## Tuning the mean nearest-neighbour distance of CdO (rock salt) through the share of Cd replaced by Co

This section searches for the share of Cd replaced by Co at which CdO (rock salt) has a mean nearest-neighbour distance of 2.354 Å, within 0.010 Å. The runs use PBEsol in VASP 6.6.1. No values are stored for settings other than 0, 25, 50, 75 and 100 %.

Starting at 75 % gives a value of 2.176 Å.

One run cannot show the direction, and this one came out too low. The next run, at 25 %, gives 2.305 Å.

A straight line through the last two runs reaches the target at about 6 %. The nearest available setting is 0 %, which gives 2.353 Å.

With the target of 2.354 Å met within the tolerance, the search ends.